Finding the biaxial strain in the (0001) plane that gives Y2Se2S (P-6m2) the required density

Target: a density of 4.112 g/cm³ for Y2Se2S (P-6m2), within 0.010 g/cm³. Setting varied: biaxial strain in the (0001) plane. Method: PBEsol in VASP 6.6.1. Keep in mind that the calculations are available at -1, 0, +1 and +2 % and at no other settings.

At 0 %, the result is 4.219 g/cm³. At this point the result is too high. It is known that stretching a crystal usually lowers its density. Following that, the next run uses +2 %, and the value there is 4.069 g/cm³.

From a linear estimate through the last two points, the target should be reached at roughly +1.4 %. Running at the nearest setting, +1 %, gives 4.143 g/cm³. Between the neighbouring settings +1 % and +2 % the result passes through the target of 4.112 g/cm³, but neither setting lands inside the tolerance. The best available is +1 %, giving 4.143 g/cm³. A straight-line estimate places the crossing near +1.4 %.

The runs described above are listed here in the order in which they were carried out.

```
strain (%)  density (g/cm³)
0                     4.219
2                     4.069
1                     4.143
```